Using PET-OMAD-S in UPET, calculate the estimated Vickers hardness of 10 crystals that contain aluminium one by one until one comes to 4.89 GPa within 0.20 GPa. Earlier calculations already give the mean nearest-neighbour distance of every candidate. Listed below.

```json
[
  {"candidate": "Al4P3N", "structure": "P-43m", "mean nearest-neighbour distance (Å)": 2.121},
  {"candidate": "AlGa4Sb5", "structure": "I-4m2", "mean nearest-neighbour distance (Å)": 2.648},
  {"candidate": "Al4GaIn2As7", "structure": "Imm2", "mean nearest-neighbour distance (Å)": 2.480},
  {"candidate": "AlIn2Sb3", "structure": "I-4m2", "mean nearest-neighbour distance (Å)": 2.747},
  {"candidate": "AlGaBN3", "structure": "P3m1", "mean nearest-neighbour distance (Å)": 1.734},
  {"candidate": "Al4GaSb4As", "structure": "Cm", "mean nearest-neighbour distance (Å)": 2.586},
  {"candidate": "Al3Sb2P", "structure": "I-4m2", "mean nearest-neighbour distance (Å)": 2.534},
  {"candidate": "Al2PN", "structure": "P-4m2", "mean nearest-neighbour distance (Å)": 2.059},
  {"candidate": "Al3Ga2BP6", "structure": "P3m1", "mean nearest-neighbour distance (Å)": 2.258},
  {"candidate": "AlGa4As2P3", "structure": "Cm", "mean nearest-neighbour distance (Å)": 2.375}
]
```

In earlier results for crystals that contain aluminium, a lower estimated Vickers hardness was mostly found together with a larger mean nearest-neighbour distance. This steers the choice. The first crystal calculated is AlIn2Sb3, giving 3.50 GPa. Since the last result is too low, tried AlGa4Sb5 (a smaller mean nearest-neighbour distance, 2.648 Å) and got 4.04 GPa. From a linear estimate the target should lie at a mean nearest-neighbour distance of about 2.492 Å. The nearest candidate still untried is Al4GaIn2As7, at 2.480 Å, which gives 4.77 GPa. This is the crystal sought (target 4.89 GPa). Search stopped after three runs.